For In3Se2S (Cm), the question is what biaxial strain in the (001) plane gives a minimum direct gap of 0.99 eV, within 0.04 eV. Runs at different settings were calculated in VASP 6.6.1 with PBE+D3(BJ). It should be kept in mind that runs are possible only at -3, -1.5, 0 and +1.5 %.

Starting at +1.5 %, the calculated value is 0.19 eV. Since the first result was too low and it came from the setting at the very end of the range, the search had to move in the only direction left. This led to 0 %, which gave 0.44 eV. Drawing a straight line through the last two results puts the target at about −3.3 %. The closest available setting is −3 %, and there the value is 0.98 eV. This result is close enough to the target of 0.99 eV, and the search stops after three runs.